Which of 10 crystals of space group P-4m2 that contain nitrogen has a static permittivity of 10.94, within 0.20, is examined here with PBEsol in VASP, the static permittivity being calculated for one candidate at a time. The band gap of each candidate, known from earlier calculations, is listed in the following table.

```
candidate   band gap (eV)
YGaN2               0.373
HfSnN2F2            1.608
Sc2AlInN4           1.746
NaTiCuN2            1.112
YInN2               0.522
ScAlGa2N4           2.228
YAlN2               0.778
GaAl3N4             3.129
ScAl2Ga3N6          2.355
YAl2Ga3N6           1.656
```

In earlier results for crystals of space group P-4m2 that contain nitrogen, crystals with a larger band gap were mostly found to have a lower static permittivity, and this was taken into account in choosing the next candidate.

The search is begun with GaAl3N4, giving 8.90. The value is too low, and ScAl2Ga3N6, having a smaller band gap of 2.355 eV, is therefore examined. It gives 10.43. The last two results, joined by a straight line, indicate a band gap of approximately 2.097 eV. The candidate closest to this, ScAlGa2N4 (2.228 eV), gives 10.93. This crystal meets the target within the tolerance and is thus the one being looked for.